The formation energy should be -0.1441 eV/atom, within 0.0060 eV/atom. Candidates: 10 crystals of space group Pm-3, calculated in turn with r2SCAN in GPAW 26.7.0. Earlier calculations give the volume per atom of each candidate:

| candidate | volume per atom (Å³) |
|---|---|
| Nb6AlGa | 17.3 |
| Nb6InPb | 18.9 |
| Nb6SnPb | 18.9 |
| Ta6SiGe | 16.9 |
| Nb6AlPb | 18.3 |
| Nb6CoRh | 16.6 |
| Nb6AlIn | 18.0 |
| Nb6GaPb | 18.2 |
| Nb6GaSn | 17.9 |
| Nb6GaGe | 17.1 |

The choice of candidates follows a trend seen earlier for crystals of space group Pm-3. Those with a larger volume per atom mostly have a higher formation energy.

First candidate: Nb6InPb, formation energy -0.0265 eV/atom. Above target. Next is Nb6GaSn, with a smaller volume per atom of 17.9 Å³: -0.2179 eV/atom. A straight line through the last two results puts the target at a volume per atom of about 18.3 Å³. Nearest remaining: Nb6AlPb (18.3 Å³), which gives -0.1080 eV/atom. Drawing a straight line through the last two results gives about 18.2 Å³ for the volume per atom. Of those left, Nb6GaPb (18.2 Å³) is nearest: -0.0968 eV/atom. Nb6GaPb does not follow the trend in volume per atom and moves away from the target. Proceeding with the remaining candidates. To bring the value down, Nb6AlIn is chosen for its smaller volume per atom (18.0 Å³). Result: -0.1453 eV/atom. This crystal matches the target within the tolerance, which ends the search after five runs.